Finding the biaxial strain in the (110) plane that gives Ga2TeS2 (I4_1md) a chosen maximum zone-centre phonon frequency without LO shift

Calculations with r2SCAN, run in the unnamed code, can tell us at which biaxial strain in the (110) plane the maximum zone-centre phonon frequency without LO shift of Ga2TeS2 (I4_1md) comes to 380.9 cm⁻¹, within a tolerance of 0.5 cm⁻¹. It helps to keep in mind that the calculations cover just -0.75, 0, +0.75 and +1.5 %, and nothing beyond these settings.

At −0.75 %, the starting point, the result is 388.0 cm⁻¹. The first run already used a setting at one end of the available range, and its result came out too high. That leaves only settings on one side to try, so the next run uses 0 %. It gives 384.4 cm⁻¹. The last two points, joined by a straight line, suggest about +0.73 %. So the next run is at +0.75 %, the nearest setting, with a result of 380.8 cm⁻¹. This result is within the tolerance, which brings the search to an end.